The question was which of 10 crystals that contain tantalum reaches a transverse speed of sound of 3.351 km/s within 0.070 km/s, and we answered it by calculating one candidate at a time with PET-OMAD-S in UPET.

From earlier calculations, the candidates have the following values of mean nearest-neighbour distance.

| candidate | structure | mean nearest-neighbour distance (Å) |
|---|---|---|
| TaNb2W3C5 | Cm | 2.16 |
| TaNbVN3 | P3m1 | 2.15 |
| TaNb2WO8 | Cmm2 | 2.00 |
| TaZn3 | Cu3Au type | 2.73 |
| TaW3Si8 | P2/m | 2.61 |
| TiTaAl6 | Cmmm | 2.70 |
| TaNbW2 | C2/m | 2.78 |
| Ta3Sb | Pm-3n | 2.70 |
| TaNbSiGe | Pmm2 | 2.63 |
| Ta3Mo3C4N2 | P2 | 2.19 |

The choice is guided by earlier results for crystals that contain tantalum, in which a larger mean nearest-neighbour distance mostly came with a lower transverse speed of sound.

A first calculation for TaNbW2 yields a transverse speed of sound of 2.072 km/s.

The value is below the target, and the next candidate therefore has a smaller mean nearest-neighbour distance. For Ta3Mo3C4N2, with 2.19 Å, the result is 4.125 km/s.

Too high, so a larger mean nearest-neighbour distance was needed next. TaNbSiGe, with a mean nearest-neighbour distance of 2.63 Å, yields 2.394 km/s.

As this falls short of the target, we moved to TaW3Si8, a crystal with a smaller mean nearest-neighbour distance (2.61 Å), which gives 4.009 km/s.

Taken together, the results so far and the rule guiding the search place the wanted crystal at a mean nearest-neighbour distance between 2.61 Å and 2.63 Å, but none of the remaining untried candidates falls in that range. The closest result was that of TaW3Si8, at 4.009 km/s, so the search ends here after four runs without a match.